Identification of a crystal with a specified ionisation energy among sheets that contain bismuth

HSE06@PBE calculations in GPAW are used to identify, among 9 sheets that contain bismuth, a crystal whose ionisation energy equals 5.486 eV within 0.090 eV. One candidate is calculated at a time. The crystal structures had been relaxed beforehand with r2SCAN+D3(BJ).

The following table lists the candidates together with their band gap, taken from earlier calculations.

```
candidate                  form  band gap (eV)
Bi2Sb2Te5Se            3 layers            0.6
Bi2S3        parallel, S over S            1.6
BiI3               single layer            3.3
BiBrO                  2 layers            3.1
BiIO                   3 layers            2.3
Bi2BrClO2              2 layers            3.3
Bi2Te3             single layer            1.4
BiBr3                  2 layers            3.7
BiSbTeSe2              3 layers            1.1
```

Candidates are selected on the basis that, for sheets that contain bismuth, earlier results mostly link a larger band gap with a higher ionisation energy.

BiBr3 is calculated first and gives 7.633 eV. The result lies above the target, and the next candidate is therefore Bi2Te3, whose band gap is smaller at 1.4 eV. A value of 5.648 eV is obtained. The target is estimated at a band gap of about 1.2 eV by a straight line through the last two points, and BiSbTeSe2, with 1.1 eV, is the closest remaining choice. It gives 5.595 eV. A smaller band gap is sought next because the value is too high, and Bi2Sb2Te5Se, with a band gap of 0.6 eV, gives 5.029 eV. The search was concluded without a match. Based on the results obtained and the selection rule applied, the sought crystal is expected to have a band gap between 0.6 eV and 1.1 eV, but no untried candidate falls within this interval. The closest result, 5.595 eV, was obtained for BiSbTeSe2.